**The lattice parameter c of ScCuSi (P-62m) as a function of share of Cu replaced by Au**

This section determines the share of Cu replaced by Au at which ScCuSi (P-62m) attains a lattice parameter c of 3.9050 Å, within 0.0020 Å, using PBEsol calculations carried out in Quantum ESPRESSO 7.5. Calculations are available at 0, 33.3, 66.7 and 100 % and at no other settings.

A first calculation is made at 66.7 % and returns 3.9432 Å.

Because one result cannot indicate the direction, and this one lies above the target, a second point at 100 % is calculated. It comes out at 3.9444 Å.

That step moved the value away from the target. The search therefore turns to the other side, to 0 %, which gives 3.9053 Å.

That is close enough to the target of 3.9050 Å, so no further run is needed.